# Finding the strain along [0001] under uniaxial stress that gives ScAlGaInO6 (R3) the wanted volume per atom

For ScAlGaInO6 (R3), we search for the strain along [0001] under uniaxial stress that gives a volume per atom of 10.969 Å³ within 0.006 Å³, calculating each setting with MACE-MPA-0 in MACE. Keep in mind that calculations are available only at -0.75, 0, +0.75 and +1.5 %, so the answer has to be one of these settings.

We start at 0 % and obtain 10.885 Å³. So far the result is too low. Recall that stretching a crystal usually gives it more volume. Following that, we try +0.75 % next and obtain 10.927 Å³. A linear estimate from the last two points puts the target near +1.50 %. We take the closest setting, +1.5 %, and obtain 10.969 Å³. The target is met within the tolerance, and the search is complete.